Target: a density of 13.99 g/cm³ for TaWMo3 (Cm), give or take 0.02 g/cm³. The setting to find is the biaxial strain in the (001) plane. Calculations are done with PBEsol in VASP 6.6.1. The available settings are -3.6, -2.4, -1.2 and 0 %. There are no runs at any other setting.

We start at 0 %. That gives 13.70 g/cm³. Current value: too low. The physics says that stretching a crystal usually lowers its density, so the next setting is -2.4 %, and it yields 14.00 g/cm³. That meets the target of 13.99 g/cm³ within the tolerance, which ends the search. If we interpolate between runs, the value 13.99 g/cm³ falls at about -2.32 %.